The question is this. At which share of Pt replaced by Ir does the mean nearest-neighbour distance of Pt (fcc) reach 2.7391 Å, within 0.0030 Å? We answer it with calculations using PBE in VASP. The available settings are limited to 0, 25, 50, 75 and 100 %. Other settings cannot be computed.

The search begins at 75 %, and this run gives 2.7544 Å.

Too high. Since one run gives no direction, the next run is at 25 %, and it yields 2.7883 Å.

A straight line through the last two runs reaches the target at about 98 %. The nearest available setting is 100 %, which gives 2.7380 Å.

The result lies within the tolerance, so no further runs are needed.

The runs described so far are gathered below. Each row is one run, listed in the order in which it was made.

```
share replaced (%)  mean nearest-neighbour distance (Å)
75                                               2.7544
25                                               2.7883
100                                              2.7380
```